**Searching among crystals of four elements for a chosen minimum direct gap**

Suppose we need a crystal with a minimum direct gap of 0.367 eV, within 0.080 eV, and we have 11 crystals of four elements to choose from. The minimum direct gap is calculated with PBEsol in the unnamed code, one candidate at a time.

Earlier calculations have already provided the formation energy for every candidate, as shown in the table below.

| candidate | structure | formation energy (eV/atom) |
|---|---|---|
| MgSnAsP | I2_12_12_1 | -0.2811 |
| LaMg2NbO6 | Fm-3m | -2.1176 |
| Al2Ga5InN8 | P-42m | -0.7017 |
| AlGa2InO6 | R3 | -2.1111 |
| NbPb2BiO6 | Amm2 | -1.6644 |
| MgHfAl2O6 | P-3m1 | -2.9659 |
| YSc2AlN4 | Cm | -1.6913 |
| Mg2Cd2TeS3 | R3m | -0.9174 |
| Hf2CoCuGe2 | R3m | -0.5823 |
| Sr2CaMoO6 | I4/m | -2.7583 |
| Ge3TeSeS | Cm | -0.1950 |

For crystals of four elements, earlier results suggest that a higher formation energy usually goes together with a smaller minimum direct gap. This gives us a useful hint about which candidate to try next.

1. To get started, we calculate Al2Ga5InN8 and obtain 1.795 eV.
2. The result is too high. Following our rule, we turn to Ge3TeSeS, which has a higher formation energy of -0.1950 eV/atom, and obtain 0.332 eV.

This crystal therefore meets the target of 0.367 eV within the tolerance, and the search stops after two runs.